### Finding a target formation energy among crystals that contain gallium

Among 9 crystals that contain gallium, the question is which has a formation energy of -0.7834 eV/atom, within 0.0400 eV/atom. To answer it, candidates are calculated in turn with PET-OMAD-S+D3(BJ) in UPET 0.3.1. The mean atomic mass of each candidate is already known and is listed in the table below.

| candidate | structure | mean atomic mass (u) |
|---|---|---|
| ScGaN2 | R-3m | 35.67 |
| ZnGa2S4 | R-3m | 47.58 |
| ScAl2GaB2N6 | Cm | 22.86 |
| GaAlN2 | P3m1 | 31.18 |
| GaInAs2 | Amm2 | 83.60 |
| Ga2InP3 | P3m1 | 57.86 |
| ScGa2In3As6 | Cm | 81.53 |
| Al3GaTeSe3 | Cm | 64.40 |
| Al2GaSb2As | I-4m2 | 73.69 |

Within crystals that contain gallium, the formation energy has mostly been higher where the mean atomic mass is higher, according to earlier results. This rule, limited to crystals that contain gallium, steers the choice of candidates.

For GaInAs2, the first candidate, the calculated formation energy is -0.1819 eV/atom. The value is too high. A lower mean atomic mass should help, so Ga2InP3 (57.86 u) is next. Its result is -0.2726 eV/atom. That is too high, so the next candidate has a lower mean atomic mass: ScGaN2, with 35.67 u. It gives -1.2412 eV/atom. Joining the last two results by a straight line, the target falls at a mean atomic mass of roughly 46.16 u. Among those left, ZnGa2S4 with 47.58 u is nearest, and its result is -0.7681 eV/atom. The search ends with this crystal, after four runs.